Which of 16 crystals of two elements has a mean nearest-neighbour distance of 2.95 Å, within 0.05 Å? Candidates are calculated one by one with PET-OMat-S in UPET. Known mean atomic mass for each candidate:

```
candidate,structure,mean atomic mass (u)
CdAg,CsCl type,110.1
CoCu,CsCl type,61.2
LaY,R-3m,113.9
NaAs,P4/mmm,49.0
FeAu3,Cu3Au type,161.7
AsF3,Fm-3m,33.0
ZnSe,P6_222,72.2
CoCu,Pmm2,61.2
Ag2S,Pn-3m,82.6
CdCu2,I4/mmm,79.8
NiCu5,R-3m,62.7
FeNi3,C2/m,58.0
FeAs,Pnma,65.4
Al2Co,Fddd,37.6
OsSe2,Pa-3,116.1
CsBi2,cubic Laves,183.6
```

Among crystals of two elements, earlier results link a higher mean atomic mass to a larger mean nearest-neighbour distance in most cases. The search uses this to pick the next candidate.

1. The first crystal calculated is CsBi2, with a mean nearest-neighbour distance of 3.68 Å.
2. The result is above target, so CdAg, with a lower mean atomic mass of 110.1 u, is next. It gives 2.94 Å.

This crystal is the one the search was looking for.